The aim here is to find the pressure at which Si4Ge2SnC3 (R3m) has a volume per atom of 15.712 Å³, within 0.030 Å³. The volume per atom was calculated with GFN1-xTB in tblite. The setting can take only the values 0, 1.5, 3 and 4.5 GPa, and no other values were available for the calculations.

A first run at 0 GPa gives 15.935 Å³. Our value is too high. We know that pressure lowers the volume per atom, so the next setting to try is 1.5 GPa, and it yields 15.720 Å³. This is within the tolerance, so the search is complete.